To find the biaxial strain in the (11-20) plane that brings the strain normal to the plane of GaCo4Ge3 (R3) to -2.755 % (within 0.300 %), a series of CHGNet 0.3.0 calculations was run in the chgnet package. Only the following settings can be checked: -2, -1, +1 and +2 %.

First, at -2 %: 2.685 %. So far the value is too high, and a crystal that is stretched in a plane usually gets thinner across it. On that basis +1 % is next. Outcome: -1.295 %. The next setting comes from a straight line through the last two runs, which hits the target at roughly +2.1 %. Nearest available is +2 %, with -2.554 %. The result meets the target (-2.755 %) within tolerance. Search complete.